# ZnSe (zinc blende): finding the share of Zn replaced by Mg that gives a wanted Debye temperature

The aim here is to find the share of Zn replaced by Mg at which ZnSe (zinc blende) has a Debye temperature of 260.00 K, to within 2.00 K. The runs were done with PBEsol in VASP. Calculations are available only at the following settings: 0, 25, 50, 75 and 100 %.

The first run, at 50 %, gives 249.02 K. This falls short of the target, but a single run cannot tell which way to go. A second run at 25 % gives 261.28 K. This is within the tolerance of the target, so the search stops here after two runs. To hit 260.00 K exactly, interpolation between the runs suggests a setting of about 27.6 %.